# Determination of the strain along [001] under uniaxial stress that sets the transverse strain of CsSnI3 (cubic perovskite)

Target: a transverse strain of 0.18 % for CsSnI3 (cubic perovskite), within 0.02 %. Parameter: strain along [001] under uniaxial stress. Method: r2SCAN in VASP. Only the settings -1.6, -0.8, +0.8 and +1.6 % can be run.

Run 1 at +1.6 % gives −0.17 %.

A crystal that is stretched in one direction usually shrinks across it, and the value so far is too low. The next run accordingly uses +0.8 % and yields −0.09 %.

A straight line through the last two points meets the target at about −1.90 %, so the next run is at −1.6 %, the nearest available setting. It gives 0.18 %.

The deviation from the target is within the tolerance, which ends the search.